### Finding the right share of Bi replaced by As for a target maximum zone-centre vibration frequency of Mg3Bi2 (C2/m)

At what share of Bi replaced by As is the maximum zone-centre vibration frequency of Mg3Bi2 (C2/m) equal to 316.0 cm⁻¹, within 6.0 cm⁻¹? We settle this with PBEsol calculations in VASP 6.6.1. Calculations can be done at 0, 25, 50, 75 and 100 % and at no other settings.

We start at 50 % and get 299.3 cm⁻¹. The value is too low, and one run alone does not show the direction, so we add a run at 25 %. Result: 282.0 cm⁻¹. Drawing a straight line through the last two results, we expect the target at about 74 %. At 75 %, the nearest setting we can use, the result is 327.6 cm⁻¹. No setting works here. The settings 50 % and 75 % are neighbours, and the target 316.0 cm⁻¹ falls between their results without either being close enough. The best we can do is 75 %, at 327.6 cm⁻¹. Interpolating linearly, the target would be hit at about 65 %.